The aim is to find the biaxial strain in the (0001) plane at which Si3Ge (R3m) has an in-plane stress of -1.7 GPa to within 0.3 GPa. Each run is a Tersoff calculation in LAMMPS 22 Jul 2025. Runs are restricted to -1.5, -0.75, +0.75 and +1.5 %, with no intermediate settings possible.

A first calculation at +1.5 % returns 3.0 GPa. Because more stretching needs more tensile stress, a value that is too high points to -0.75 % as the next setting. That run gives -1.6 GPa. That matches the target of -1.7 GPa within the tolerance, and the search stops here.